Tuning the density of states near the Fermi level of TaGe2 (P6_222) by thickness of a film with (0001) faces

The aim was to find the thickness of a film with (0001) faces at which the density of states near the Fermi level of TaGe2 (P6_222) reached 0.83 states/eV per atom, within 0.02 states/eV per atom. This was done with optB88-vdW calculations in CP2K. The structures used here had previously been relaxed with PBE. The calculations were restricted to the settings 6.8, 9.1, 11.3 and 13.6 Å, and no other values were accessible.

A first run was made at 13.6 Å and gave 0.64 states/eV per atom. At the outermost setting the value was too low. This left the settings on one side only, and of these 9.1 Å was taken next. It gave 0.82 states/eV per atom. That value was close enough to 0.83 states/eV per atom, and no further runs were made. In total the search took two runs.